The share of O replaced by P is sought at which the distance to the site's neighbours of Li2O (Pnma) reaches 2.4708 Å, within 0.0300 Å. This is answered by calculations with HISS in the unnamed code. Only the settings 0, 6.25, 12.5 and 25 % are available for runs.

First, 6.25 % is tried. It gives 2.3347 Å. The value is too low. Which way to go cannot be told from one run. A second run at 12.5 % gives 2.4559 Å. This lies within the tolerance of the target. The search is finished after two runs.